This search looks for the share of Ge replaced by P that brings the lattice parameter b of Si3Ge5Sn2 (Imm2) to 20.464 Å within 0.003 Å. All runs use PET-OMAD-S in UPET 0.3.1. The available settings are 0, 4, 10 and 20 %, and runs at settings in between are not possible.

Starting at 0 %, the calculation gives 20.471 Å. Starting from an end setting gave a result that is too high. The search therefore proceeds in the one direction left open, to 4 %, where the result is 20.470 Å. Next comes 20 %, further along the same direction, because the last step was too small. The result is 20.290 Å. The results at 4 % and 20 % lie on either side of the target. A run at 10 %, between them, gives 20.463 Å. The search is complete after four runs, since the value meets the tolerance. For exactly 20.464 Å, the interpolated setting is about 9.14 %.